This part of the report searches 9 single layers for one with a maximum atomic spin moment of 3.3 μB, within 0.1 μB, and the maximum atomic spin moment of each candidate is calculated in turn with MS2 in GPAW 26.7.0.

The table below gives the mean nearest-neighbour distance for each candidate, taken from earlier calculations.

```
candidate   mean nearest-neighbour distance (Å)
FeI2                                       2.81
FeBr2                                      2.61
Cr2I3Br3                                   2.60
NiPS3                                      2.13
Cr2I2Br3Cl                                 2.51
Cr2IBr3Cl2                                 2.46
VSe2                                       2.49
FeCl2                                      2.46
Cr2Br3Cl3                                  2.41
```

Earlier results for single layers show that those with a larger mean nearest-neighbour distance mostly also have a larger maximum atomic spin moment, and this trend was used to guide the choice of candidates. I started with VSe2, and its maximum atomic spin moment comes out as 1.0 μB. Since the result is too low, I chose a crystal with a larger mean nearest-neighbour distance next, namely FeI2 (2.81 Å), and it gives 3.4 μB. This meets the target of 3.3 μB within the tolerance, so the search ends with this crystal after two runs.